### Identifying which of the crystals of four elements meets a set band gap

This search looked for a crystal among 12 crystals of four elements whose band gap was 2.1 eV to within 0.1 eV. Each candidate was calculated separately with HSE06 in VASP. The crystal structures had been relaxed with PBE before these calculations.

The table below gives the known mean atomic mass of each candidate.

```
candidate   structure  mean atomic mass (u)
YGaBN3           P3m1                    35
Cs2SnI3Cl3       Fmm2                    97
BaSrTi2O6          Pm                    42
Li2PbTeO6          R3                    44
CsGaTeS            Cc                    91
GaBSbP           Pmm2                    58
Mn2ZnCdTe4         Pm                   100
Na2CuBr2Cl       P3m1                    51
Zn2SiSnO6          Cm                    37
Al2GaInO6          Cm                    33
ZnHg2SeS2        P3m1                   102
K2SnAs2S6         P-3                    49
```

Candidates were picked using a trend seen in earlier results for crystals of four elements, where those with a higher mean atomic mass mostly showed a smaller band gap.

Cs2SnI3Cl3 was calculated first and gave 1.7 eV. The result was below the target, so the next candidate had a lower mean atomic mass. This was GaBSbP (58 u), which gave 0.0 eV. Against the rule of thumb, the value for GaBSbP lay further from the target, so mean atomic mass was not all that counted. More candidates followed. Being too low, the value called for a crystal with a lower mean atomic mass. Al2GaInO6, at 33 u, was chosen and gave 4.3 eV. A straight line through the last two results gave about 46 u for the mean atomic mass at the target. The candidate left closest to this was Li2PbTeO6, at 44 u, and it gave 2.1 eV. With a result within the tolerance around the target of 2.1 eV, this crystal was taken as the match after four runs.